The task: find the shear strain between [1-100] and [11-20] at which GaN (wurtzite) has a mean nearest-neighbour distance of 1.9281 Å, to within 0.0004 Å. We compute with LDA in SIESTA 5.4.2. Runs are possible at 0, +2.25, +4.5 and +6.75 %, and at no other setting.

A first run at +2.25 % returns 1.9309 Å. That is too high, and one run does not show which way to go, so we try +4.5 %. It gives 1.9279 Å. This matches the target 1.9281 Å within the tolerance, so no further run is needed. The search uses two runs.